## Searching crystals of 5 elements for a chosen longitudinal speed of sound

Which of 11 crystals of 5 elements has a longitudinal speed of sound of 7.589 km/s, within 0.100 km/s? We calculate the longitudinal speed of sound with MACE-MPA-0 in MACE 0.3.16, one candidate at a time. Previous calculations supply the volume per atom for all candidates, which the table shows.

```
candidate       structure  volume per atom (Å³)
LaLuScAlO6             R3                12.935
TiSi2Ge4SnO16        Pmm2                 9.728
Cs2K3AgTeO2         P-4m2                35.093
HfCd2Cu4SnS8         Amm2                21.723
Ba4ZrHfTi2O12      I4/mmm                14.162
Al2Ga4SbAs2P3          Cm                23.163
Al2Ga3InSb4As2         Cm                28.724
AlGa3InAs4N            Cm                21.605
Ga2B2SbAsN2            Pm                14.280
BaSrHfTiO6           Pmmm                13.593
HfTiTa4Nb4C10        P2/m                11.306
```

For crystals of 5 elements, earlier results link a larger volume per atom to a lower longitudinal speed of sound in most cases. We let this steer the search.

We start with Al2Ga4SbAs2P3, whose longitudinal speed of sound comes out at 5.417 km/s. We need a higher value, so we choose LaLuScAlO6, with a smaller volume per atom of 12.935 Å³. Its result is 5.745 km/s. The value is too low. Next comes TiSi2Ge4SnO16, whose volume per atom of 9.728 Å³ is smaller, and it gives 8.432 km/s. Joining the last two results with a straight line, we expect the target near a volume per atom of 10.734 Å³. The nearest candidate left is HfTiTa4Nb4C10, with 11.306 Å³. It yields 7.547 km/s. The result lies within the tolerance of the target, which makes this the crystal we seek.